At what shear strain between [001] and [100] does the mean nearest-neighbour distance of ZrHfTaNb2N5 (Imm2) come to 2.193 Å, within 0.001 Å? Calculations with r2SCAN in VASP answer this. The available settings are limited to 0, +1.2, +2.4 and +3.6 %.

The first run, at 0 %, gives 2.202 Å. The first run already used a setting at one end of the range, and its result came out too high. That leaves only the settings on one side, so the next run uses +1.2 %, which gives 2.198 Å.

The last two runs, joined by a straight line, put the target at roughly +2.7 %. At +2.4 %, the closest setting to that, the result is 2.193 Å. That is within the tolerance, so the search ends here.